Finding the pressure that gives NbBr2Cl2 (Cm) a chosen lattice parameter c

At which pressure does the lattice parameter c of NbBr2Cl2 (Cm) come to 8.280 Å, within 0.030 Å? Calculations with PET-OMat-S+D3(BJ) in UPET answer this. Runs are available only at the following settings: 0, 1.5, 3 and 6 GPa.

At 3 GPa, the starting point, the result is 8.165 Å.

At this point the value is too low. We know that pressure usually shortens the lattice parameters. Following that, the next choice is 1.5 GPa, and the result is 8.293 Å. This result is close enough to the target of 8.280 Å, and the search stops after two runs.